# A hunt through crystals of space group I4/mmm for a target mean nearest-neighbour distance

Among 16 crystals of space group I4/mmm, we calculate the mean nearest-neighbour distance of one candidate at a time with PBE+D3(BJ) in GPAW 26.7.0, looking for one within 0.04 Å of 2.99 Å. The mean atomic mass of every candidate is already known:

| candidate | mean atomic mass (u) |
|---|---|
| Zn3Pb2P2O2 | 78.28 |
| BaAl4 | 49.05 |
| Rb2HgF4 | 63.93 |
| CaCu2P2 | 45.82 |
| PtAs2 | 114.97 |
| PdBi2 | 174.79 |
| PtSb2 | 146.20 |
| SrAl4 | 39.11 |
| CaHg2Sb2 | 136.96 |
| Ca2ZnAs2 | 59.08 |
| CrN | 33.00 |
| Cs2RbI3 | 122.00 |
| La2CuS4 | 67.09 |
| LaI2 | 130.90 |
| PdAs2 | 85.42 |
| WP2 | 81.93 |

For crystals of space group I4/mmm, earlier results show that mean atomic mass and mean nearest-neighbour distance tend to rise together: a higher mean atomic mass mostly means a larger mean nearest-neighbour distance. We use this to pick the next candidate.

The search begins with La2CuS4, giving 2.54 Å. That falls short of the target, which points to a higher mean atomic mass. The choice is PtAs2, with a mean atomic mass of 114.97 u, and it comes out at 2.71 Å. That is too low, so the next pick has a higher mean atomic mass: CaHg2Sb2, at 136.96 u. It gives 2.98 Å. This crystal fits the target of 2.99 Å, and the search ends here.